Goal: find the biaxial strain in the (0001) plane at which the density of NiTe (NiAs type) reaches 8.86 g/cm³, within 0.01 g/cm³. We run LDA calculations in SIESTA. The only settings we can calculate are -1.5, -1, -0.5 and 0 %.

We start at 0 % and get 8.77 g/cm³. We know that stretching a crystal usually lowers its density. With the value too low, the next setting is −0.5 %, and it returns 8.81 g/cm³. We fit a straight line to the last two runs, which hits the target near −1.12 %. The run at −1 %, closest to that, gives 8.86 g/cm³. The value is close enough to 8.86 g/cm³, so the search closes after three runs.

Here are the runs from this entry, in the order they ran.

<table>
<tr><th>strain (%)</th><th>density (g/cm³)</th></tr>
<tr><td>0</td><td>8.77</td></tr>
<tr><td>−0.5</td><td>8.81</td></tr>
<tr><td>−1</td><td>8.86</td></tr>
</table>